From a set of 9 crystals of space group R3, a crystal with a band gap of 0.9 eV, allowing a deviation of 0.1 eV, is to be found. Each candidate is calculated individually in VASP 6.6.1 at the LDA level. Relaxed structures from PBEsol served as input for the calculations reported here. For all candidates, the mean atomic mass is available in advance, as listed below.

```
candidate   mean atomic mass (u)
Cd2GeSnO6                   51.2
AlGa2InSe6                  75.5
Y3AlO6                      39.0
AlGa4InP6                   50.5
ScRuBi2O6                   66.0
Zr3Nb3SnSb                  99.1
KLi3Nb4O12                  31.2
ZrTiCoNiO6                  35.3
GeSn6C5                     70.4
```

Earlier results for crystals of space group R3 show that those with a higher mean atomic mass mostly have a smaller band gap. This is used to guide the choice of candidates. For ScRuBi2O6, the first candidate, the calculated band gap is 0.0 eV. The last result falls short of the target. A candidate with a lower mean atomic mass is therefore calculated: Cd2GeSnO6 (51.2 u), which yields 0.9 eV. This crystal is therefore accepted as the one looked for, and the search is concluded.